Pressure needed for a chosen volume per atom in SrSnPb2 (P4/mmm)

Which pressure brings the volume per atom of SrSnPb2 (P4/mmm) to 28.900 Å³ within 0.050 Å³? Runs with PBEsol in VASP answer this. The search is limited to 0, 0.5, 1 and 1.5 GPa. Runs at other settings are not possible.

First run: 1 GPa, giving 28.614 Å³. Because pressure lowers the volume per atom, a result that is too low calls for a move toward 0.5 GPa. That run gives 28.928 Å³. That matches 28.900 Å³ within the tolerance, and the search is done.